Ge2P2Te (single layer): setting the mean nearest-neighbour distance by biaxial strain in its plane

For Ge2P2Te (single layer), runs with PW91 in VASP search for the biaxial strain in its plane that brings the mean nearest-neighbour distance to 2.427 Å, within 0.002 Å. At settings other than -2.4, -1.2, 0, +1.2 and +2.4 %, no runs can be done.

With 0 % as the starting point, the value is 2.450 Å.

The value so far is too high. Since stretching a crystal usually moves its atoms apart, the next run moves to -1.2 %, which gives 2.438 Å.

From the last two results, a straight line suggests roughly -2.3 %. The nearest choice is -2.4 %, which gives 2.426 Å.

The target of 2.427 Å is met within the tolerance, and the search is complete after three runs.